We ask which of 14 crystals that contain arsenic has a density of 5.7 g/cm³, within 0.2 g/cm³. The density is calculated with SCAN+rVV10 in VASP, one candidate at a time.

For every candidate, the mean atomic mass is known in advance and is given in the following table.

```
candidate,mean atomic mass (u)
Ga4SbAs2P (P-42m),73
Mg2GeSnAs2P2 (C2),56
CdSnAs2 (I-42d),95
Ga3AsP2 (I-4m2),58
In2BiAs (P-4m2),128
InAs (wurtzite),95
SrTaNiAs2 (I-4m2),95
Al3CuAs2Se2 (P-4m2),57
AlIn3As4 (P3m1),84
AlGa2InAs4 (Amm2),73
In4BiAs3 (P-43m),112
AlGaIn4As6 (P3m1),84
As2H2C9S2Cl2 (P-1),23
Mo3AsP2 (P-62c),71
```

Among crystals that contain arsenic, a higher mean atomic mass has mostly gone together with a higher density in earlier results, and the search makes use of this. Starting with AlGa2InAs4, we obtain a density of 5.0 g/cm³. This is too low, so a crystal with a higher mean atomic mass is chosen next: AlIn3As4, with a mean atomic mass of 84 u. It gives 5.2 g/cm³. From a linear estimate based on the last two results, the target should lie at a mean atomic mass near 111 u. The nearest remaining candidate, In4BiAs3 at 112 u, gives 6.1 g/cm³. Being above the target, this result leads us to CdSnAs2, which has a lower mean atomic mass of 95 u. The calculation returns 5.6 g/cm³. With CdSnAs2 at 5.6 g/cm³, the target is met.